Using rVV10 in VASP, we look for the share of O replaced by S that brings the lattice parameter c of NbO2 (Cm) to 5.10 Å, within 0.06 Å. Here the calculation accepts only a few settings, namely 0, 25, 50, 75 and 100 %.

We begin at 75 %, which gives 6.28 Å. The value lies above the target. A single run gives no direction, so we add a second run at 50 %, which gives 5.95 Å. The value approaches the target but does not reach it. At 25 %, further along, we get 5.76 Å. The direction is right and the step too short, so we continue to 0 % and obtain 5.14 Å. This is within the tolerance, so the search stops here.

All runs from the steps above appear below, listed in the order we made them.

```
share replaced (%)  c (Å)
75                   6.28
50                   5.95
25                   5.76
0                    5.14
```